Finding the biaxial strain in the (0001) plane that gives Ga6In6TeSe9S2 (P31m) a chosen minimum direct gap

The biaxial strain in the (0001) plane is varied until the minimum direct gap of Ga6In6TeSe9S2 (P31m) comes to 1.220 eV, within 0.040 eV. The runs use GLLB-SC in GPAW. The crystal structures were relaxed beforehand with PBE+D3(BJ). Only 0, +1.2, +2.4 and +3.6 % are possible as settings for the runs.

The first run, at +1.2 %, gives 0.894 eV.

Too low so far. To learn the direction, a second run is made at +2.4 %, giving 0.612 eV.

Drawing a straight line through the last two results puts the target near -0.2 %. The next run is at 0 %, the nearest setting available, and gives 1.201 eV.

This is within the tolerance. The search is complete.

All runs are collected here in the order they were carried out.

| strain (%) | minimum direct gap (eV) |
|---|---|
| 1.2 | 0.894 |
| 2.4 | 0.612 |
| 0 | 1.201 |